Task: find the strain along [001] under uniaxial stress at which the mean nearest-neighbour distance of HfTi2Ni3Sn3 (Imm2) reaches 2.5733 Å within 0.0005 Å, using PBE calculations in VASP. Runs are possible only at -0.8, 0, +0.8 and +1.6 %.

At 0 %: 2.5702 Å. The current value is too low. As stretching a crystal usually moves its atoms apart, +1.6 % is the setting to try next. It gives 2.5770 Å. A straight line through the last two runs reaches the target near +0.73 %. The nearest available setting, +0.8 %, gives 2.5736 Å. This is within the tolerance of the target, so the search ends.